Identification among crystals of space group P4/mmm of a crystal with a given band gap

The aim is to identify, among 11 crystals of space group P4/mmm, one whose band gap equals 3.29 eV within 0.10 eV. Each candidate is calculated separately in VASP using HSEsol. Relaxation of the crystal structures had been carried out beforehand with r2SCAN. Each candidate is listed below with its previously known mean atomic mass.

```
candidate  mean atomic mass (u)
K2NiCl4                      40
K2PdCl4                      47
ScNbPb2O6                    65
CuAgBr2                      83
TaRh                        142
SrZr2PbO6                    57
TiAl2PbO6                    41
Cd2TeS                       96
Sn2SeS                       87
HgPbSeS                     130
K2PtCl4                      59
```

The search is guided by earlier results for crystals of space group P4/mmm: in these, a higher mean atomic mass is mostly accompanied by a smaller band gap.

1. The initial calculation, for Sn2SeS, returns 0.00 eV.
2. This lies below the target. With its lower mean atomic mass of 40 u, K2NiCl4 is calculated next and gives 3.36 eV.

This crystal therefore meets the target of 3.29 eV within the tolerance and is the one sought.